### Setting the uniaxial stress of MgCdTe2 (P-4m2) by varying the strain along [001] under uniaxial stress

At which strain along [001] under uniaxial stress does the uniaxial stress of MgCdTe2 (P-4m2) come to 0.6 GPa, within 0.1 GPa? This is determined with PBEsol in GPAW 26.7.0. No settings other than -2.4, -1.2, +1.2 and +2.4 % were considered in the runs.

The first calculation, at −1.2 %, results in −0.2 GPa.

It is known that more stretching needs more tensile stress. As the current value is too low, +2.4 % is run next and gives 0.6 GPa. This is within the tolerance, and the search is ended.